Picking one of the point defects in crystals that contain sulfur by its change in volume per atom

Among 11 point defects in crystals that contain sulfur, which one reaches a change in volume per atom of 4.052 %, within 0.100 %? We calculate the change in volume per atom with PET-OMat-S+D3(BJ) in UPET, candidate by candidate.

For each candidate, earlier calculations provide the distance to the site's neighbours. These values are collected below.

| candidate | crystal structure | defect | mean distance to neighbours (Å) |
|---|---|---|---|
| WMoTe2S2 | P3m1 | As-doped, cell of 24 atoms | 2.54 |
| BaAu2SnS4 | C222_1 | V-doped, cell of 32 atoms | 2.24 |
| W2Mo2Se7S | Cm | 25% V | 2.48 |
| ZrHf3Se2S6 | Cm | I-doped, cell of 24 atoms | 2.92 |
| In4TeSeS2 | R3m | Bi-doped, cell of 32 atoms | 2.93 |
| WMo2Se3S3 | Cm | Sb-doped, cell of 27 atoms | 2.75 |
| W4TeS7 | P3m1 | Ta-doped, cell of 36 atoms | 2.44 |
| TiSn2S6 | P-3m1 | Sb-doped, cell of 36 atoms | 2.58 |
| Sn3SeS5 | P3m1 | 20% Sb | 3.09 |
| WMo3Se6S2 | Cm | Cr-doped, cell of 24 atoms | 2.40 |
| MoSeS | P3m1 | Sb-doped, cell of 36 atoms | 2.74 |

We know something from earlier results. In point defects in crystals that contain sulfur, the change in volume per atom is mostly larger when the distance to the site's neighbours is larger. The search uses this.

We calculate Sb-doped TiSn2S6 first. Its change in volume per atom is 1.647 %.

We are below the target. We pick a crystal with a larger distance to the site's neighbours. That is I-doped ZrHf3Se2S6, with 2.92 Å, and it gives 1.551 %.

The rule of thumb does not hold for I-doped ZrHf3Se2S6. Its result moved away from the target. Clearly, the distance to the site's neighbours is not the only factor. We are below the target. We pick a crystal with a larger distance to the site's neighbours. That is Sn3SeS5 with 20% Sb, with 3.09 Å, and it gives 4.054 %.

This crystal is the one sought. The search took three runs.